Finding the biaxial strain in the (0001) plane that gives AlBPN (R3m) a chosen volume per atom

The task: find the biaxial strain in the (0001) plane at which AlBPN (R3m) has a volume per atom of 11.32 Å³, within 0.03 Å³. We calculate with SevenNet-l3i5 in SevenNet. We treat the settings as a discrete list: -1, 0, +1 and +2 %. A run at any value outside this list is not possible.

A first calculation at 0 % gives 11.47 Å³. So far the result is too high. We know that stretching a crystal usually gives it more volume. This points us to -1 %, and the run there gives 11.31 Å³. This result meets the target within the tolerance, and the search ends.